Which of the 11 crystals of space group I-42m has a formation energy of −3.089 eV/atom, give or take 0.100 eV/atom? I checked one candidate at a time with SevenNet-l3i5 calculations in SevenNet.

I have listed the volume per atom for every candidate below, as known from earlier calculations.

```
candidate,volume per atom (Å³)
HfTi3O8,10.4
Hf3TiO8,11.1
Al4SeCN2,13.2
CdCu2SnSe4,25.4
NaMn2InTe4,35.1
KAg2AsO4,16.2
BaAg2GeSe4,27.9
TlAg2AsO4,16.8
Al4CSN2,12.7
NaMn2InS4,24.4
NaMn2InSe4,28.6
```

The guide here was a trend from earlier results for crystals of space group I-42m, in which a larger volume per atom mostly comes with a higher formation energy. The first candidate was BaAg2GeSe4, and its formation energy came out as −0.729 eV/atom. Too high, so I picked HfTi3O8, whose volume per atom of 10.4 Å³ is smaller. Its result was −3.073 eV/atom. Since this is within the tolerance, this crystal is the answer, found after two runs.